Question: at which biaxial strain in its plane does the film height of MoS2 (single layer) reach 3.148 Å, within 0.005 Å? We answer it with calculations using WC in GPAW 26.7.0. The available settings are -2.4, -1.2, 0, +1.2 and +2.4 %. There are no runs at any other setting.

Starting point: 0 %, which gives 3.119 Å. +1.2 % next, since the result is too low and a single run shows no direction. It gives 3.094 Å. A linear estimate from the last two runs gives about −1.4 %. The closest available setting is −1.2 %, and it gives 3.146 Å. This lies within the tolerance of the target, and the search is done.